## Which of the crystals of four elements reaches a given volume per atom

The question here is which of 12 crystals of four elements reaches a volume per atom of 12.489 Å³, within 0.800 Å³. Candidates are calculated one after the other with r2SCAN, using VASP. The following table shows the mean atomic mass of all candidates, known in advance.

| candidate | structure | mean atomic mass (u) |
|---|---|---|
| Zr2VWO8 | Cmmm | 45 |
| Nb2WMoSi8 | Cmm2 | 58 |
| K2AuSbCl6 | Fm-3m | 61 |
| ZrSi3Ge3C | R3m | 51 |
| Sr2FeWO6 | Fm-3m | 51 |
| AlAgPbTe4 | I-4 | 122 |
| YAlIn2N4 | Pm | 50 |
| LaTiAl2O6 | P-3m1 | 34 |
| AlIn6As6P | Cm | 85 |
| Sn2Pb2Te3Se | Pmmm | 139 |
| ScAl2GaSb4 | P4/mmm | 82 |
| Ga4SbAs2N | Pmm2 | 71 |

Among crystals of four elements, earlier results suggest that a higher mean atomic mass mostly goes with a larger volume per atom. The search uses this to choose the next candidate. First, AlAgPbTe4 is calculated. Its volume per atom is 34.859 Å³. The last result is too high, so a crystal with a lower mean atomic mass is next: LaTiAl2O6, whose mean atomic mass is 34 u. It gives 11.580 Å³. By a linear estimate from the last two results, the target corresponds to a mean atomic mass near 37 u. The closest remaining candidate is Zr2VWO8 (45 u), which yields 12.086 Å³. With this result the search is complete. It took three runs in total.